Here we have 9 crystals that contain oxygen, and we want the one whose band gap is 2.88 eV, give or take 0.10 eV. The band gap of each candidate gets calculated with PBE in VASP, one after the other. The table below lists the formation energy of each candidate, known from earlier calculations.

| candidate | formation energy (eV/atom) |
|---|---|
| LuAlO3 (R32) | -3.21 |
| MgO (wurtzite) | -2.66 |
| Y2NbBiO7 (Imma) | -2.78 |
| ScGa2InO6 (P-3m1) | -2.20 |
| BaO2 (I4/mmm) | -1.92 |
| CuSnO3 (C2/m) | -1.10 |
| CuScO2 (R3m) | -2.06 |
| SrSnO3 (Cmcm) | -2.17 |
| ZrGeO4 (I-4m2) | -2.44 |

Here is what guides the choice: among crystals that contain oxygen, a higher formation energy mostly goes with a smaller band gap, going by earlier results.

Our first calculation is for SrSnO3, which comes to 2.13 eV.

This undershoots. The search turns to ZrGeO4, whose formation energy is lower at -2.44 eV/atom. The result is 2.82 eV.

So this is the crystal we were looking for.